Among 12 crystals of four elements, I searched for one with a density of 3.303 g/cm³, within 0.200 g/cm³. The calculations used PBEsol in the unnamed code, one candidate per run. The mean atomic mass is already known for each candidate. Here it is:

| candidate | mean atomic mass (u) |
|---|---|
| HfTa3Se7O (Pmm2) | 107.5 |
| Mg2GeSnO6 (R3) | 33.6 |
| Zr2SiGeO8 (Imm2) | 34.3 |
| InGaZnO4 (R3m) | 44.8 |
| TaNbVN3 (Amm2) | 61.1 |
| B3P2C6N (P1) | 15.0 |
| Al5InAs3P3 (Pm) | 47.3 |
| Ga2Ag2TeSe3 (C2) | 90.0 |
| La2AlGaO6 (C2/m) | 47.1 |
| CdAg2SnSe4 (I-42m) | 95.3 |
| HfSi4Ge3O16 (P1) | 31.9 |
| HfTiAl3C4 (P-6m2) | 39.5 |

For crystals of four elements, earlier results link the two properties. Those with a higher mean atomic mass mostly have a higher density. I picked candidates on that basis.

I started with Ga2Ag2TeSe3, which gives 5.836 g/cm³. Too high, so I picked Al5InAs3P3, whose mean atomic mass is lower at 47.3 u. Its result is 3.507 g/cm³. A straight line through the last two results puts the target at a mean atomic mass of about 43.6 u. InGaZnO4 comes nearest among those left, at 44.8 u. It gives 6.381 g/cm³. With InGaZnO4, the rule of thumb failed. Other factors besides mean atomic mass matter here. As the last value lies above the target, B3P2C6N, with a lower mean atomic mass of 15.0 u, follows. It yields 3.370 g/cm³. That matches the target of 3.303 g/cm³. The search ends with this crystal, after four runs.